This part concerns MgI2 (CdI2 type). Using r2SCAN+D3(BJ) calculations in VASP, I search for the share of I replaced by Cl at which its density is 2.451 g/cm³, give or take 0.100 g/cm³. I can only run calculations at the following settings: 0, 16.7, 83.3 and 100 %.

I started at 0 %, which gives 4.490 g/cm³.
Since the first value, taken at one end of the available settings, was too high, the remaining candidates all lie on a single side. Next comes 16.7 %, and it gives 4.183 g/cm³.
I kept going in the same direction, to 83.3 %, since the last step was not large enough. This gave 2.811 g/cm³.
The change was in the right direction but too small. At 100 %, further along, the result is 2.421 g/cm³.
Since this is within the tolerance, no further runs were needed.
An interpolation between the runs places the setting for exactly 2.451 g/cm³ near 98.7 %.